The lattice parameter b of In6SbAs3P2 (Cm) as a function of the share of In replaced by Al

We seek the share of In replaced by Al at which In6SbAs3P2 (Cm) attains a lattice parameter b of 4.284 Å, within 0.010 Å, using PET-MAD-S 1.6 calculations in UPET. Calculations are, however, available only at 0, 16.7, 66.7, 83.3 and 100 %, so the answer must be drawn from these settings alone.

Starting at 16.7 %, one obtains 4.246 Å. As the value is below the target and the direction is not yet known, a second point is taken at 0 %, giving 4.308 Å. The search ends without success. Settings 0 % and 16.7 % are adjacent and bracket the target of 4.284 Å, yet both results fall outside the tolerance. Of these, 0 % comes closest, giving 4.308 Å, and a straight line between the two results would meet the target at roughly 6 %.